The strain along [1-100] under uniaxial stress giving a mean nearest-neighbour distance of 2.613 Å ± 0.001 Å for GaIn3Se4 (P3m1) is sought. Runs are made with MACE-MPA-0+D3(BJ) in MACE 0.3.16. The available settings are limited to -1.5, -1, -0.5 and 0 %.

The search begins at 0 %, which gives 2.616 Å. Result so far: too high. It is known that stretching a crystal usually moves its atoms apart. Accordingly, -1 % was run next and gave 2.610 Å. By a straight line through the two latest results, the target lies at about -0.50 %. The run at -0.5 %, nearest to it, gives 2.613 Å. This falls within the tolerance, so no further settings were tried.